To find where the volume per atom of MoSi2 (I4/mmm) equals 13.591 Å³ within 0.020 Å³, we vary the biaxial strain in the (110) plane and calculate each setting with PBEsol in the unnamed code. We compute this quantity only at 0, +0.75, +1.5 and +2.25 %.

The search begins at 0 %, which yields 13.266 Å³.

Because stretching a crystal usually gives it more volume and the present value is too low, we choose +1.5 % as the next setting. It gives 13.596 Å³.

This result lies within the tolerance, and the search ends.

An interpolation between the calculated points reaches 13.591 Å³ exactly at about +1.477 %.